ZrZnH6 (R-3m): vary pressure until the volume per atom is 6.4 Å³ (tolerance 0.1 Å³). Calculated with PBEsol using VASP 6.6.1. Runs are available only at 0, 5, 10 and 20 GPa.

Start at 0 GPa. Result: 6.7 Å³. 10 GPa was chosen next because pressure lowers the volume per atom and the value so far is too high. It gives 6.1 Å³. A line through the last two results gives about 5.0 GPa. Nearest setting is 5 GPa, result 6.4 Å³. The result is close enough to 6.4 Å³. Search ends.

Table of runs, in the sequence in which they were carried out:

| pressure (GPa) | volume per atom (Å³) |
|---|---|
| 0 | 6.7 |
| 10 | 6.1 |
| 5 | 6.4 |